For VPt (Pmma), the strain along [010] under uniaxial stress giving a Fermi velocity of 3.12 ×10⁵ m/s (within 0.01 ×10⁵ m/s) is determined by a series of PBEsol runs in the unnamed plane-wave code. Calculations are available for -1.6, -0.8, 0, +0.8 and +1.6 % only.

The first calculation, at 0 %, results in 3.19 ×10⁵ m/s. With the value too high and only one run available, the direction is unknown. A second run is therefore made at −1.6 %, giving 3.25 ×10⁵ m/s. From the last two runs, a straight line suggests about +1.87 %. The closest setting available is +1.6 %, which yields 3.12 ×10⁵ m/s. This result lies within the tolerance, so no further runs are made.